### Locating a target surface energy among films with (0001) faces

Among 13 films with (0001) faces, one with a surface energy of 1.664 J/m² to within 0.080 J/m² is sought. Each candidate in turn is calculated with PET-OMAD-S in UPET.

Previous calculations provide the mean nearest-neighbour distance for all candidates.

| candidate | crystal structure | film | mean nearest-neighbour distance (Å) |
|---|---|---|---|
| SiO2(0001) | P3_121 | 12.7 Å | 1.602 |
| Cu(0001) | hcp | 4.2 Å | 2.504 |
| Sb(0001) | R-3m | 11.0 Å | 2.911 |
| Zr3Al(0001) | P6_3/mmc | 5.0 Å | 2.882 |
| GaCu3(0001) | P6_3/mmc | 4.3 Å | 2.544 |
| ScHf3(0001) | P6_3/mmc | 5.0 Å | 2.920 |
| Mg(0001) | R-3m | 20.8 Å | 3.165 |
| TaW3(0001) | R-3m | 4.6 Å | 2.527 |
| MoSi2(0001) | P6_222 | 11.0 Å | 2.501 |
| Al2Sn(0001) | P6_222 | 13.0 Å | 2.875 |
| SrIn3(0001) | P6_3/mmc | 7.5 Å | 3.203 |
| YOF(0001) | R-3m | 6.3 Å | 2.275 |
| Pb(0001) | hcp | 14.6 Å | 3.411 |

Among films with (0001) faces, a larger mean nearest-neighbour distance has mostly gone together with a lower surface energy in earlier results, and the choice of candidates follows this trend.

The first candidate is MoSi2(0001), whose surface energy comes out as 1.894 J/m². The result is too high. The next candidate therefore has a larger mean nearest-neighbour distance: GaCu3(0001), at 2.544 Å, which gives 1.286 J/m². The value falls short of the target, so the search moves to a smaller mean nearest-neighbour distance, taking Cu(0001) (2.504 Å). Its result is 1.627 J/m². This crystal is therefore the one sought, and the search ends.